Among 8 crystals that contain niobium, we looked for one with a band gap of 3.58 eV, within 0.10 eV. The band gap was calculated with HSE06@PBE in GPAW, candidate by candidate. We did not relax the structures here. That had been done earlier with PBE.

The table below lists the known mean atomic mass of each candidate.

| candidate | structure | mean atomic mass (u) |
|---|---|---|
| Li2NbPO6 | R3 | 23.4 |
| NbInC2 | P6_3mc | 57.9 |
| KNbO3 | Amm2 | 36.0 |
| KNbO3 | R-3 | 36.0 |
| YNbO4 | P2_1 | 41.0 |
| SrLaNbZnO6 | F-43m | 48.1 |
| NbPb2SbO6 | Amm2 | 72.5 |
| KNa3Ta2Nb2O12 | P-4m2 | 42.4 |

Among crystals that contain niobium, a higher mean atomic mass had mostly gone with a smaller band gap in earlier results. We used this to choose.

1. The first candidate was KNbO3 (R-3). Its band gap came out as 5.98 eV.
2. Too high. The next candidate needed a higher mean atomic mass. NbInC2 had 57.9 u and gave 1.23 eV.
3. A linear estimate placed the target at a mean atomic mass of about 47.1 u. Among the remaining crystals, SrLaNbZnO6 was closest at 48.1 u. It came out at 5.34 eV.

The search ended without a match. The results so far and the search rule put the wanted mean atomic mass between 48.1 u and 57.9 u. No untried candidate lay in that range. The closest result was that of SrLaNbZnO6, at 5.34 eV.